At what strain along [111] under uniaxial stress is the uniaxial stress of GaP (zinc blende) equal to -1.644 GPa, within 0.300 GPa? We answer with PBEsol runs in VASP 6.6.1. Runs are possible only at -2, -1, +1 and +2 %.

Start at -2 %: the result is -3.272 GPa.

Because more stretching needs more tensile stress, a result that is too low calls for +1 % next. It gives 1.595 GPa.

A straight line through the last two runs reaches the target at about -1.0 %. The nearest available setting is -1 %, which gives -1.628 GPa.

This lies within the tolerance, so the search ends after three runs.